Target: an elastic constant C11 of 132 GPa, within 5 GPa. Candidates: 9 crystals that contain copper. Each is calculated in turn with MACE-MPA-0, using MACE 0.3.16. The volume per atom of each candidate is known from earlier calculations and listed below.

| candidate | structure | volume per atom (Å³) |
|---|---|---|
| CuGeSbSe | R3m | 25.29 |
| Nb6CoCu | Pm-3 | 16.52 |
| Cu2PS4 | I-42m | 19.56 |
| Al2CoCu3 | P4mm | 12.26 |
| Cu2GeSnO4 | P-3m1 | 13.74 |
| Cu2AgPt | P4mm | 14.42 |
| AlCu5Au2 | I4/mmm | 13.82 |
| Cu4SnAs | P4mm | 15.38 |
| GaCuS2 | P6_3/mmc | 19.62 |

Earlier results for crystals that contain copper show that those with a larger volume per atom mostly have a lower elastic constant C11. This guides the choice.

The search starts with CuGeSbSe, which gives 80 GPa. Since the value is too low, the next candidate has a smaller volume per atom: Cu2PS4, with 19.56 Å³. Result: 53 GPa. Against the rule of thumb, the result for Cu2PS4 lies further from the target. Volume per atom alone does not decide the outcome, and the search goes on. To raise the result, the next crystal has a smaller volume per atom: Cu4SnAs, 15.38 Å³, giving 130 GPa. This is the crystal sought, and the search stops here after three runs.